Using MACE-MPA-0+D3(BJ) in MACE, we calculate the Young's modulus of 14 crystals of three elements one by one until a value of 51 GPa, within 8 GPa, turns up.

For each candidate, the mean nearest-neighbour distance from earlier calculations is listed here.

| candidate | structure | mean nearest-neighbour distance (Å) |
|---|---|---|
| Zn3CdTe4 | P-43m | 2.6804 |
| In2BP3 | Imm2 | 2.1713 |
| Mg3Zn2Se5 | I4/mmm | 2.6775 |
| MgGeO3 | Pnma | 1.9303 |
| LiSbSe2 | Cm | 2.6741 |
| Bi2I3Br3 | Cm | 2.9639 |
| In4Se3S | C2/m | 2.6124 |
| Al2InAs3 | C222 | 2.4875 |
| B6PN5 | P-6m2 | 1.5308 |
| GaIn3Se4 | Cm | 2.5943 |
| YTaO4 | P2_1 | 2.0441 |
| SrCa3O4 | C2/m | 2.3943 |
| BiSbI6 | P312 | 3.0418 |
| AlBP2 | P-4m2 | 2.0796 |

We choose candidates with one rule in mind: in earlier results for crystals of three elements, those with a larger mean nearest-neighbour distance mostly had a lower Young's modulus.

For In2BP3, the first crystal calculated, the Young's modulus is 69 GPa.

That result is too high, so a crystal with a larger mean nearest-neighbour distance comes next: SrCa3O4, whose mean nearest-neighbour distance is 2.3943 Å. It gives 183 GPa.

The rule of thumb fails for SrCa3O4, whose result moved away from the target. The mean nearest-neighbour distance alone does not settle it, so we keep going. Since the result exceeds the target, I choose BiSbI6, with a larger mean nearest-neighbour distance of 3.0418 Å. It yields 13 GPa.

From the last two results, a linear estimate places the target at a mean nearest-neighbour distance of about 2.8971 Å. Among the candidates left, Bi2I3Br3 with 2.9639 Å is nearest. It gives 11 GPa.

Contrary to the rule of thumb, Bi2I3Br3 takes us further from the target. The mean nearest-neighbour distance is clearly not the only factor, and we continue. Because the result is too low, Zn3CdTe4 is calculated next. Its mean nearest-neighbour distance of 2.6804 Å is smaller, and it yields 46 GPa.

The result is close enough to 51 GPa, so we have found the crystal we were after.